Volume per atom across crystals that contain titanium and choice of a crystal with the wanted value

The aim is to identify, among 10 crystals that contain titanium, one with a volume per atom of 15.71 Å³ (within 0.20 Å³), calculating candidates one after another with r2SCAN+rVV10 in the unnamed plane-wave code. Already available for all candidates is the mean atomic mass, as listed here.

\begin{tabular}{lrr}
\hline
candidate & structure & mean atomic mass (u) \\
\hline
Ca2TiSnO6 & Fm-3m & 34.3 \\
Ti3Co7Mo3 & R3m & 64.9 \\
TiTaNb2C4 & P2/m & 57.8 \\
Ti3SiC2 & P6\_3/mmc & 32.6 \\
ZrTiSnPbO6 & R3m & 56.1 \\
TiNbW2Se4S4 & P-6m2 & 79.4 \\
Ti3Cu7Mo3 & R3m & 67.4 \\
SrTi3O6 & P4/mmm & 32.7 \\
Ti4SiGe3 & Cm & 54.7 \\
Ti3AlN4 & R-3m & 28.3 \\
\hline
\end{tabular}

In earlier results for crystals that contain titanium, a higher mean atomic mass usually came with a larger volume per atom. Candidates were selected with this in mind. First in line is TiTaNb2C4, yielding 10.90 Å³. Since the value is below the target, the next choice is TiNbW2Se4S4, whose mean atomic mass is higher at 79.4 u. The result is 20.03 Å³. From a straight line through the two most recent results, the target corresponds to a mean atomic mass of roughly 69.2 u. The nearest remaining candidate, Ti3Cu7Mo3 (67.4 u), gives 13.30 Å³. Based on the results so far and the rule guiding the search, the sought crystal should have a mean atomic mass between 67.4 u and 79.4 u. None of the untried candidates falls in this interval, so the search ended without a match after three runs. The closest result was that of Ti3Cu7Mo3, at 13.30 Å³.